Identifying a crystal with a given minimum direct gap among crystals of three elements

Among 14 crystals of three elements, we look for a minimum direct gap of 0.8 eV, allowing a tolerance of 0.1 eV. The minimum direct gap is computed with r2SCAN in the unnamed code, one candidate at a time. Earlier calculations provide the formation energy for every candidate. These values are collected below.

```
candidate,structure,formation energy (eV/atom)
ZrSi5C6,P3m1,-0.23
Ca3GeS,Pnma,-1.34
SnPb3O6,R-3,-1.30
Ga4AsP3,Amm2,-0.50
Si3Ge4Sn,I-42m,0.04
CaMgGe,half-Heusler,-0.58
SnSiO4,I-4,-2.21
Al2TeSe4,I4/m,-0.73
Sc3In2N5,C2/m,-1.25
ScAgSe2,I-42d,-1.15
Mg3ZnO4,Cmmm,-2.61
Sc3GaN4,P-43m,-1.48
MgHgS2,P3m1,-0.94
Cs4TlCl5,I4,-2.03
```

Among crystals of three elements, a higher formation energy has mostly gone together with a smaller minimum direct gap in earlier results, and the choice of candidates is guided by this.

The first candidate is Mg3ZnO4, with a minimum direct gap of 4.2 eV.

This is too high, so a crystal with a higher formation energy comes next: CaMgGe, whose formation energy is −0.58 eV/atom. It gives 1.5 eV.

A straight line through the last two results puts the target at a formation energy of about −0.05 eV/atom. Of the crystals left, Si3Ge4Sn comes nearest, with 0.04 eV/atom, and gives 0.8 eV.

This crystal matches the target of 0.8 eV within the tolerance and is the one that was looked for.